## Target electron affinity for GaS (single layer): search over strain along the line at right angles to a shortest lattice vector under uniaxial stress

The aim is to find the strain along the line at right angles to a shortest lattice vector under uniaxial stress at which GaS (single layer) has an electron affinity of 3.64 eV, to within 0.01 eV. Calculations use RPBE in SIESTA 5.4.2. Calculations can be done at -0.5, 0, +0.5 and +1 % only, which sets the resolution of the answer.

Starting from 0 %, the calculation returns 3.67 eV.

This is too high, and one run does not show which way to go. A second run at -0.5 % gives 3.64 eV. With this, the target is met and the search is complete.